The question is which biaxial strain in the (0001) plane gives Si6SnC7 (R3m) a density of 3.76 g/cm³, within 0.01 g/cm³. Runs at several settings with r2SCAN in VASP 6.6.1 answer it. For reference, the available settings are 0, +1, +2 and +3 %, and no others.

At 0 %, the first calculation yields 3.97 g/cm³.

A value that is too high calls for a change of setting, and stretching a crystal usually lowers its density. The next choice is +2 %, with a result of 3.83 g/cm³.

A linear estimate from the last two runs puts the target near +3.0 %. The closest setting that can be used is +3 %, and it gives 3.76 g/cm³.

With this, the target of 3.76 g/cm³ is reached within the tolerance, and no further runs are needed.